Finding the biaxial strain in the (0001) plane that gave Zr3Hf2CN4 (R-3m) a set volume per atom

Goal: a volume per atom of 11.957 Å³ (within 0.010 Å³) for Zr3Hf2CN4 (R-3m), to be reached by adjusting the biaxial strain in the (0001) plane. All runs used r2SCAN in VASP. Settings available for the runs: -1, -0.5, 0, +0.5 and +1 %. Nothing in between could be run.

A first calculation at -1 % gave 11.889 Å³. Result too low. Because stretching a crystal usually gives it more volume, the search moved to 0 %, which returned 12.034 Å³.

A linear estimate placed the target at about -0.53 %. The run was made at -0.5 % instead, as the nearest possible setting, and gave 11.962 Å³. The result lay within the tolerance, so the search stopped there.